Finding a target substitution energy among point defects in crystals that contain molybdenum

Among 14 point defects in crystals that contain molybdenum, which one comes to a substitution energy of 0.42 eV, within 0.10 eV? To find out, PET-OMat-S calculations are run in UPET, one crystal at a time.

Here are the changes in volume per atom of all candidates, taken from earlier calculations.

| candidate | crystal structure | defect | change in volume (%) |
|---|---|---|---|
| CoNi3MoSi7 | R3m | Sn-doped, cell of 36 atoms | 2.4 |
| CrW2MoN4 | P-3m1 | V-doped, cell of 32 atoms | 0.0 |
| NiMoSi | half-Heusler | Fe-doped, cell of 24 atoms | -0.4 |
| Mo3B2 | P4/mbm | Cr-doped, cell of 30 atoms | -1.2 |
| MoP2 | P6_3/mmc | V-doped, cell of 24 atoms | -0.9 |
| ReMoTe2S2 | Imm2 | Nb-doped, cell of 24 atoms | 1.3 |
| Al10WMo | P312 | Si-doped, cell of 36 atoms | -0.4 |
| ZrMo2 | cubic Laves | Ni-doped, cell of 24 atoms | -1.3 |
| W3MoSi8 | Pmmm | Al-doped, cell of 24 atoms | 0.6 |
| TiMo3C2N2 | P-3m1 | S-doped, cell of 32 atoms | 2.3 |
| TaWMoN3 | R3 | Pb-doped, +0.75% biaxial strain in the (0001) plane, cell of 24 atoms | 3.1 |
| Ta2W2Mo | R3m | Ag-doped, cell of 35 atoms | 0.3 |
| TaMo | Cmmm | W-doped, cell of 32 atoms | -0.4 |
| Al5Mo | R-3c | Ni-doped, cell of 48 atoms | -0.6 |

Earlier results for point defects in crystals that contain molybdenum show that those with a larger change in volume per atom mostly have a higher substitution energy. This guides the choice of the next candidate.

For V-doped CrW2MoN4, the first candidate, the result is -1.14 eV. Below the target. Next is Nb-doped ReMoTe2S2, with a change in volume per atom of 1.3 %, which is larger. The calculation gives -0.21 eV. A straight line through the last two results puts the target at a change in volume per atom of about 2.2 %. Of the crystals left, S-doped TiMo3C2N2 comes nearest, at 2.3 %, and gives 0.46 eV. The result is within the tolerance. This is the crystal we were searching for.